**Pressure and the minimum direct gap of Ga2CuAgSe4 (I-4)**

Search for the pressure that brings the minimum direct gap of Ga2CuAgSe4 (I-4) to 1.25 eV, within 0.03 eV. The values are calculated with mBJ in VASP 6.6.1. Structures: relaxed first with PBEsol, a separate method. Runs can be made only at 0, 1.5, 3 and 6 GPa. Settings in between cannot be run.

A first calculation at 3 GPa yields 1.20 eV. This is too low. One run does not show the direction. A second run at 6 GPa gives 1.35 eV. The search ends without a match. The target 1.25 eV falls between the results for 3 GPa and 6 GPa, two neighbouring settings. Neither lies within the tolerance. 3 GPa comes closest, at 1.20 eV. Linear interpolation puts the target near 4.0 GPa.